Problem: at which pressure does the volume per atom of LiOsO3 (R3c) reach 9.69 Å³, to within 0.01 Å³? We answer this with PBEsol calculations in the unnamed plane-wave code. Keep in mind that calculations are available only at -2, -1, 0, 0.3, 0.7, 1.5, 3, 5, 7.5 and 10 GPa, so the answer has to be one of these settings.

We start at 0.7 GPa and obtain 9.61 Å³.

So far the result is too low. Recall that pressure lowers the volume per atom. Following that, we try -2 GPa next and obtain 9.77 Å³.

The linear estimate through the last two runs is about -0.65 GPa. At -1 GPa, the nearest setting available, the result is 9.71 Å³.

Since -1 GPa and 0.7 GPa bracket the target, the next run is at 0.3 GPa, in between. We obtain 9.64 Å³.

With the target bracketed by -1 GPa and 0.3 GPa, we choose 0 GPa between them and get 9.65 Å³.

We have run out of settings. The results for -1 GPa and 0 GPa, two neighbours in the list, bracket the target of 9.69 Å³, but each misses it by more than the tolerance allows. The nearer one is -1 GPa with 9.71 Å³. Linear interpolation between the two suggests a value of about -0.67 GPa would hit the target.

The following table gathers every run from the steps above, in the order they were made.

| pressure (GPa) | volume per atom (Å³) |
|---|---|
| 0.7 | 9.61 |
| -2 | 9.77 |
| -1 | 9.71 |
| 0.3 | 9.64 |
| 0 | 9.65 |